**Finding the biaxial strain in the (10-10) plane that gives YScAlN3 (P3m1) a chosen density**

The question here is which biaxial strain in the (10-10) plane brings the density of YScAlN3 (P3m1) to 5.048 g/cm³, with a tolerance of 0.008 g/cm³. The runs were done with PBEsol in Quantum ESPRESSO 7.5. The set of possible settings is limited to -2.4, -1.6, -0.8 and 0 %.

Our first run is at 0 %. It yields 4.996 g/cm³. Our value is too low. It is known that stretching a crystal usually lowers its density. Following that, we try -1.6 % and obtain 5.101 g/cm³. A linear estimate from the last two runs puts the target near -0.79 %. We run at -0.8 %, the closest setting available, and get 5.049 g/cm³. The result lies within the tolerance, and the search is done after three runs.

For reference, here are all the runs in the order they were carried out.

```
strain (%),density (g/cm³)
0,4.996
-1.6,5.101
-0.8,5.049
```